# Search over strain along [010] under uniaxial stress for a wanted volume per atom of Pt4Si3Ge (Pmc2_1)

Calculations with PBE in VASP were used to find the strain along [010] under uniaxial stress at which Pt4Si3Ge (Pmc2_1) has a volume per atom of 15.718 Å³, within 0.010 Å³. The settings at which runs are possible are limited to -2, -1, 0, +1 and +2 %.

At +1 %, the first run gave 15.812 Å³. Because the result so far was too high and stretching a crystal usually gives it more volume, 0 % was chosen next. It gave 15.761 Å³.

By a linear estimate through the last two runs, about -0.8 % would be needed. At -1 %, the nearest setting available, 15.715 Å³ was obtained. This agrees with the target of 15.718 Å³ within the tolerance. In total, three runs were made.